# The volume per atom of Al2AsP (R3m) as a function of biaxial strain in the (0001) plane

This section follows a search for the biaxial strain in the (0001) plane at which the volume per atom of Al2AsP (R3m) equals 23.14 Å³ within 0.07 Å³, using PBEsol in VASP 6.6.1. The calculations can only be run at the following settings: 0, +1.5, +3 and +4.5 %.

A first calculation at 0 % yields 21.66 Å³. Our current result is too low. We know from physics that stretching a crystal usually gives it more volume. This points to +3 % as the next setting, and the calculation gives 22.62 Å³.

The linear estimate from the last two runs is about +4.6 %. The nearest available setting is +4.5 %, and there the value is 23.11 Å³. With this value inside the tolerance, the search is complete after three runs.